I searched 11 tellurium-doped crystals for a maximum gap near the Fermi level of 5.403 eV, allowing 0.200 eV. The calculations were made with HSE06 in the unnamed code, one candidate after another. The table below lists the distance to the site's neighbours of each candidate, as known from earlier calculations.

```
candidate,crystal structure,defect,mean distance to neighbours (Å)
ZnS,P6_3mc,"Te-doped, cell of 48 atoms",2.56
GeS2,I-42d,"Te-doped, cell of 48 atoms",2.54
GaCdSbSe,R3m,"Te-doped, cell of 52 atoms",2.80
SiO2,I-42d,"Te-doped, cell of 24 atoms",1.95
MgSe,zinc blende,"Te-doped, cell of 54 atoms",2.74
Cu2ZnSnSe4,I-4,"Te-doped, cell of 32 atoms",2.71
HfO2,P4_2/nmc,"Te-doped, cell of 48 atoms",2.15
SiC,P3m1,"Te-doped, cell of 40 atoms",2.11
Zn2Sn2Sb3As,C2,"Te-doped, cell of 32 atoms",2.84
ZnGeSb2,I-42d,"Te-doped, cell of 32 atoms",2.74
MgCd5S6,P3m1,"Te-doped, cell of 36 atoms",2.78
```

In earlier results for tellurium-doped crystals, the distances to the site's neighbours and maximum gaps near the Fermi level mostly move in opposite directions, a larger distance to the site's neighbours going with a smaller maximum gap near the Fermi level. I used this when choosing among the candidates.

The first calculation, for Te-doped Zn2Sn2Sb3As, gave 0.297 eV. As the value was too low, I moved to Te-doped SiC, whose distance to the site's neighbours of 2.11 Å is smaller. It gave 1.933 eV. This value is too low. A smaller distance to the site's neighbours was called for, so I chose Te-doped SiO2, at 1.95 Å, which gave 5.457 eV. That result identifies the crystal I was looking for, and no further candidates were examined.